Goal: a density of states near the Fermi level of 0.285 states/eV per atom, within 0.010 states/eV per atom, among 12 crystals that contain phosphorus. One candidate per run, calculated with PBEsol+SOC in GPAW 26.7.0. Structure relaxation was done separately, with r2SCAN. Candidates and their known mean atomic mass:

```
candidate	structure	mean atomic mass (u)
Ca2LaPC	P4mm	52.41
ScBP2	P-3m1	29.43
TaVWP3	Cm	84.78
Ga4PN3	P3m1	43.99
TaNbWP3	Cm	91.77
InBP2	P-3m1	46.89
AlGa2Sb2P	P3m1	73.49
TaWMoP3	Cm	92.28
TaReWP3	Cm	107.32
WP2	C2/m	81.93
ScP2S4I	P4/mmm	45.26
NbP	WC type	61.94
```

The choice is guided by earlier results for crystals that contain phosphorus: a higher mean atomic mass there mostly comes with a higher density of states near the Fermi level.

The search starts with TaNbWP3, whose density of states near the Fermi level comes out as 0.357 states/eV per atom. Since the value is too high, the next candidate is WP2, whose mean atomic mass is lower (81.93 u). Result: 0.279 states/eV per atom. With this crystal the target 0.285 states/eV per atom is met, and the search ends after two runs.